Screening crystals of space group R-3m for a given minimum direct gap

This section searches 12 crystals of space group R-3m for a minimum direct gap of 2.00 eV, with a tolerance of 0.20 eV. The minimum direct gap of each candidate is computed in turn with GPAW at the PBE0@PBE level. All structures used here had previously been relaxed with PBEsol.

The table lists the mean atomic mass of the candidates, which is already available.

| candidate | mean atomic mass (u) |
|---|---|
| ZnPtF6 | 47 |
| HgPtF6 | 64 |
| LiSbS2 | 48 |
| NaSbTe2 | 100 |
| Rb4HgP2 | 86 |
| RbClF2 | 40 |
| Ba2NCl | 81 |
| Zn2AlGa3O8 | 35 |
| Na4HgP2 | 51 |
| BaPbF6 | 57 |
| Li2HCl | 13 |
| CsLuS2 | 93 |

For crystals of space group R-3m, earlier results indicate that the minimum direct gap is mostly smaller when the mean atomic mass is higher. This rule guided the next choice.

The search begins with BaPbF6, which gives 6.00 eV.

The value is above the target, and NaSbTe2, with a higher mean atomic mass of 100 u, is tried next. It gives 2.04 eV.

With this result the search is complete: this crystal is the one required.